Which of 12 crystals of space group P-43m that contain sulfur has a shear modulus of 61.38 GPa, within 1.00 GPa? We calculate the shear modulus with PET-OMat-S in UPET, one candidate at a time. Earlier calculations give the volume per atom of each candidate, listed in the table below.

| candidate | volume per atom (Å³) |
|---|---|
| Hg4TeS3 | 29.37 |
| Mg3Ag2S4 | 22.71 |
| Y3BePS4 | 22.72 |
| Li3CrS4 | 25.97 |
| Be4SeS3 | 15.18 |
| Rb4MoS4 | 34.43 |
| Cd4Te3S | 33.61 |
| Zn4SeS3 | 21.02 |
| Hg4SeS3 | 27.92 |
| Zn3BeS4 | 18.64 |
| ZnCd3S4 | 24.54 |
| Li3NbS4 | 28.20 |

For crystals of space group P-43m that contain sulfur, a larger volume per atom mostly goes with a lower shear modulus, according to earlier results. This helps us decide which candidate to try.

The first candidate is Li3CrS4, and its shear modulus comes out as 4.37 GPa. We need a higher result, which points to a smaller volume per atom. Be4SeS3, with 15.18 Å³, gives 62.08 GPa. This lies within the tolerance of the target, so we have found our crystal.